Selection of sheets that contain bromine by in-plane Young's modulus

Starting from 9 sheets that contain bromine, candidates were calculated one by one with SevenNet-l3i5 in SevenNet to find one with an in-plane Young's modulus of 30.70 N/m, within 1.00 N/m.

The table below lists the mean nearest-neighbour distance of the candidates, taken from earlier calculations.

```
candidate,mean nearest-neighbour distance (Å)
SrIBr,3.1706
BaIBr,3.3470
ZrHfBr2N2,2.4006
PbIBr,3.1497
SnIBr,3.0892
FeBrCl,2.5166
CoBrCl,2.5031
NiBrCl,2.4565
GeIBr,2.9223
```

Among sheets that contain bromine, a larger mean nearest-neighbour distance mostly went with a lower in-plane Young's modulus in earlier results, and the search made use of this. The first candidate was CoBrCl, with an in-plane Young's modulus of 37.28 N/m. This was too high, so a crystal with a larger mean nearest-neighbour distance came next: FeBrCl, with a mean nearest-neighbour distance of 2.5166 Å. It gave 31.22 N/m. This crystal met the target of 30.70 N/m and was therefore the one sought.